The task is to find, among 13 films that contain oxygen, a crystal whose electron affinity is 3.935 eV, allowing a deviation of 0.100 eV. We calculate the candidates one after another with r2SCAN in GPAW. Earlier calculations have already given the band gap of every candidate. These values are collected in the following table.

```
candidate,crystal structure,film,band gap (eV)
TaVO5(001),P2_1/m,12.4 Å,0.8
GeO2(001),P4_12_12,7.2 Å,2.8
Al4GeO8(001),C2/m,15.2 Å,2.8
Bi2O3(100),P2_1/c,10.8 Å,2.8
ZrO2(001),P4_2/mnm,8.1 Å,3.5
ScNbO4(001),P2/c,5.1 Å,3.3
KBrO3(11-20),R3m,8.9 Å,4.6
Al2O3(100),C2/m,5.8 Å,5.2
HfSiO4(110),I4_1/amd,9.3 Å,5.1
SnSiO4(010),Cmmm,6.4 Å,2.4
TiO2(001),rutile,7.4 Å,1.9
HfO2(100),P4_2/nmc,3.5 Å,4.4
ZrGeO4(010),P2_1/c,7.0 Å,3.4
```

It helps to know a trend seen in earlier results for films that contain oxygen: a larger band gap usually comes with a smaller electron affinity. We rely on this trend when picking candidates.

Our starting candidate is GeO2(001), whose electron affinity is found to be 5.523 eV. Because this is too high, the next run is for HfO2(100), a crystal with a larger band gap (4.4 eV). It yields 2.014 eV. Assuming a straight line through the two most recent points, the target should correspond to a band gap of about 3.5 eV. We therefore calculate ZrO2(001), whose band gap of 3.5 eV is closest, and obtain 1.878 eV. The result for ZrO2(001) has moved away from the target, contrary to the rule of thumb. This shows that the band gap is not the only factor that matters. Since the value is too low, the next candidate should have a smaller band gap. We take ScNbO4(001) (3.3 eV) and find 3.851 eV. This crystal therefore meets the target of 3.935 eV, and the search is complete. It took four runs.